# Which of the crystals that contain boron has the wanted formation energy

Calculations with PBEsol, run in VASP 6.6.1, are used here to find which of 12 crystals that contain boron has a formation energy of 0.35 eV/atom, within a tolerance of 0.02 eV/atom, testing one candidate at a time. For each of the candidates, the volume per atom is known from previous calculations:

```
candidate,volume per atom (Å³)
ErCoAuB2 (I-4m2),12.17
LaBC (I4mm),17.95
B4AsP3 (I-42m),12.03
B2O3 (Cmc2_1),7.51
Al2B3Sb5 (R3m),22.09
B4As2PN (R3m),11.24
AlB3Sb2N2 (Pmm2),13.36
InB2Sb2As (Imm2),20.75
CoPtB2 (P2_1/m),9.18
InB2AsN2 (Cm),16.10
KBC7 (Amm2),13.04
Ga3BP4 (P-43m),17.67
```

The choice of candidates is guided by what earlier results show for crystals that contain boron: a larger volume per atom usually comes with a higher formation energy.

For LaBC, tried first, the formation energy is 0.21 eV/atom.

Too low, so we move to a larger volume per atom. The choice is InB2Sb2As, whose volume per atom is 20.75 Å³, and its result is 0.27 eV/atom.

This is too low, so the next candidate should have a larger volume per atom: Al2B3Sb5, with 22.09 Å³. It gives 0.35 eV/atom.

That result lies within the tolerance, which makes this crystal the one being sought. The search ends after three runs.